It is asked which of 14 crystals that contain gallium has a minimum direct gap of 0.815 eV, within 0.040 eV. The minimum direct gap is calculated with RPBE in Quantum ESPRESSO for one candidate at a time. Prior to these calculations, the structures had been relaxed with PBEsol. For all candidates the mean atomic mass is known in advance. The values are given in the following table.

| candidate | mean atomic mass (u) |
|---|---|
| TaGaC2 (P6_3mc) | 68.67 |
| AlGa2P3 (I-4m2) | 43.23 |
| Al2Ga2InP5 (R3m) | 46.31 |
| AlGa2P3 (Cm) | 43.23 |
| Sc2GaIn3N6 (Cm) | 49.01 |
| Ga3AlAs4 (P-4m2) | 66.98 |
| Y2ScGaN4 (R3m) | 43.56 |
| Al2GaAs2P (P3m1) | 50.75 |
| Ga2AsP (R3m) | 61.34 |
| Al2GaSb3 (I-4m2) | 81.49 |
| GaInN2 (R3m) | 53.14 |
| Al2GaP3 (I-4m2) | 36.10 |
| AlGa3O6 (R3) | 33.21 |
| GaInP2 (R3m) | 61.62 |

The selection makes use of the observation, from earlier results for crystals that contain gallium, that a higher mean atomic mass is mostly accompanied by a smaller minimum direct gap.

A value of 1.535 eV results for Al2GaAs2P, the first candidate. Since the value exceeds the target, a candidate with a higher mean atomic mass is chosen, namely GaInP2 (61.62 u). The calculation yields 0.840 eV. This crystal is therefore the one that was sought, and the search ends.